This search asks which strain along [1-100] under uniaxial stress gives AlGaInSb3 (P3m1) a mean nearest-neighbour distance of 2.7366 Å, to within 0.0005 Å. Each step is a PBE calculation in SIESTA. Each candidate setting must come from this list: -2, -1, 0, +1 and +2 %.

At 0 %, the calculation returns 2.7335 Å. The value so far is too low. Since stretching a crystal usually moves its atoms apart, the next run moves to +2 %, which gives 2.7367 Å. This result lies close enough to the target of 2.7366 Å, and the search ends after two runs. If we interpolate between the runs, the setting for exactly 2.7366 Å is about +1.94 %.